### SrCu2N2 (P2/m): setting the strain normal to the plane by biaxial strain in the (010) plane

Using SIESTA 5.4.2 with PBE, we look for the biaxial strain in the (010) plane at which the strain normal to the plane of SrCu2N2 (P2/m) comes to 0.965 %, to within 0.090 %. Sampling is restricted to -1.5, -0.75, +0.75 and +1.5 %, with nothing in between.

First run: +0.75 %, giving −0.436 %.
Next is −0.75 %, chosen because a crystal that is stretched in a plane usually gets thinner across it and the value so far is too low. It gives 0.442 %.
From the last two results, a straight line suggests roughly −1.64 %. The nearest choice is −1.5 %, which gives 0.920 %.
The target of 0.965 % is met within the tolerance, and the search is complete after three runs.